## Search among crystals that contain cadmium for a given mean nearest-neighbour distance

Goal: find one of 14 crystals that contain cadmium with a mean nearest-neighbour distance of 2.66 Å, within 0.03 Å. Candidates are calculated one by one with MACE-MPA-0 in MACE. Known mean atomic mass of each candidate:

| candidate | mean atomic mass (u) |
|---|---|
| Ba2CdTeS6 (I4/m) | 71 |
| Ba2CdHgO4 (Pmn2_1) | 81 |
| GdCd (CsCl type) | 135 |
| MgCdSeS (R3m) | 62 |
| Tl2CdSnTe4 (I-42m) | 144 |
| CdHgTeSe (R3m) | 130 |
| Zn3CdS4 (R3m) | 55 |
| CaZn5CdPd5 (P3m1) | 84 |
| Cd5HgSe6 (P-3m1) | 103 |
| ZnCd2Te3 (P3m1) | 112 |
| GaCdAgPt (F-43m) | 121 |
| CdAuPb8 (C222) | 197 |
| HfCdB2O6 (R-3) | 41 |
| Cd4Bi2O (I4/mmm) | 126 |

Earlier results for crystals that contain cadmium show that those with a higher mean atomic mass mostly have a larger mean nearest-neighbour distance. This guides the choice.

1. First we calculate ZnCd2Te3. The mean nearest-neighbour distance is 2.79 Å.
2. The result is above the target. Next is Cd5HgSe6, whose mean atomic mass is lower, at 103 u. It gives 2.87 Å.
3. The result for Cd5HgSe6 does not follow the rule of thumb. So mean atomic mass does not explain everything. The search continues. We are above the target and go to a lower mean atomic mass: the calculation for Ba2CdHgO4, with a mean atomic mass of 81 u, yields 2.37 Å.
4. The last two results give a linear estimate: a mean atomic mass of about 94 u. Of the candidates left, CaZn5CdPd5 is closest, at 84 u. It gives 2.67 Å.

This is the crystal the search looked for.